## Searching crystals that contain tellurium for a chosen density

We looked among 10 crystals that contain tellurium for one whose density came to 4.528 g/cm³, within 0.050 g/cm³, calculating one candidate after another with PBE in VASP.

The known mean atomic mass of the candidates is shown in the following table.

```
candidate            mean atomic mass (u)
Zn2CdTe3 (Cmc2_1)                     104
Mg2Cd3Te4Se (Cm)                       98
Cs2Na2TeS (P2_1/m)                     79
Mg2Cd2Te3Se (R3m)                      92
Cd2Pb8Te5S5 (Cm)                      134
Zn6TeSe5 (P3m1)                        76
NaCrTe2 (R-3m)                         83
KLuTeS (R3m)                           93
Mg2ZnCd2Hg3Te8 (Cm)                   123
ZnBe3Te3S (R3m)                        63
```

This rule held for crystals that contain tellurium in earlier results: those with a higher mean atomic mass mostly had a higher density. It shaped the order of the search. The first candidate was Zn2CdTe3, with a density of 5.481 g/cm³. The value was too high, pointing to a lower mean atomic mass. The next candidate, Cs2Na2TeS with 79 u, gave 3.606 g/cm³. Fitting a straight line to the two latest results gave a mean atomic mass of about 91 u. The nearest remaining candidate, Mg2Cd2Te3Se with 92 u, yielded 4.545 g/cm³. That was close enough to 4.528 g/cm³, so this crystal was the one the search had been looking for. It took three runs.